# Screening crystals of space group Fm-3m that contain platinum for a given maximum atomic spin moment

Search over 10 crystals of space group Fm-3m that contain platinum for a maximum atomic spin moment of 6.31 μB, within 0.08 μB. Method: PBEsol. Program: VASP. One candidate per run. Known volume per atom, taken from earlier calculations, per candidate:

| candidate | volume per atom (Å³) |
|---|---|
| Ni7Pt | 11.082 |
| FeCo6Pt | 11.205 |
| FeNi6Pt | 11.191 |
| MnNi6Pt | 11.315 |
| MnCo6Pt | 11.224 |
| EuPt3 | 17.755 |
| Co7Pt | 11.092 |
| CoNi6Pt | 11.093 |
| CoPt7 | 14.582 |
| MnFePt6 | 14.419 |

The choice follows a trend seen in earlier results for crystals of space group Fm-3m that contain platinum. There, a larger volume per atom mostly means a larger maximum atomic spin moment. The first candidate is CoNi6Pt. Its maximum atomic spin moment is 1.85 μB. Too low. Next is a crystal with a larger volume per atom, EuPt3 at 17.755 Å³. Result: 6.29 μB. This crystal meets the target. Done.